Which of the 11 crystals that contain zirconium reaches a band gap of 3.06 eV, within 0.20 eV? To answer this, LDA calculations in the unnamed plane-wave code are run for one candidate at a time.

Each candidate's mean nearest-neighbour distance, known from earlier calculations, appears in the following table.

| candidate | structure | mean nearest-neighbour distance (Å) |
|---|---|---|
| ZrO2 | P4_2/nmc | 2.0700 |
| ZrReS4 | P-6m2 | 2.4529 |
| Zr3HfSe8 | P-4m2 | 2.6476 |
| ZrSiGe2O8 | Cmmm | 1.8492 |
| ZrSiGe4Sn2 | Pm | 2.5124 |
| SrCaZr4Sn2O12 | I4/mmm | 2.1691 |
| SrCaZrTiO6 | P-42c | 2.0638 |
| ZrTi4Nb3N8 | R3m | 2.1230 |
| ZrSiO4 | I4_1/amd | 1.7004 |
| Zr3Nb3C4 | P3m1 | 2.1920 |
| ZrGeTe | P4/nmm | 2.8206 |

The choice draws on earlier results for crystals that contain zirconium: those with a larger mean nearest-neighbour distance mostly show a smaller band gap.

Starting with ZrGeTe, the calculation gives 0.00 eV.

Since the result is below the target, the next candidate has a smaller mean nearest-neighbour distance. The choice is Zr3Nb3C4 (2.1920 Å), which gives 0.00 eV.

With the result too low, ZrSiO4 is chosen for its smaller mean nearest-neighbour distance of 1.7004 Å. It yields 4.78 eV.

From a linear estimate through the last two results, the target lies near a mean nearest-neighbour distance of 1.8773 Å. The closest remaining candidate is ZrSiGe2O8, at 1.8492 Å, which gives 2.30 eV.

Here the screening comes to an end with no hit. The rule behind the search, together with the results so far, calls for a mean nearest-neighbour distance between 1.7004 Å and 1.8492 Å, and the list of untried candidates holds none in that range. With 2.30 eV, the value for ZrSiGe2O8 was the closest.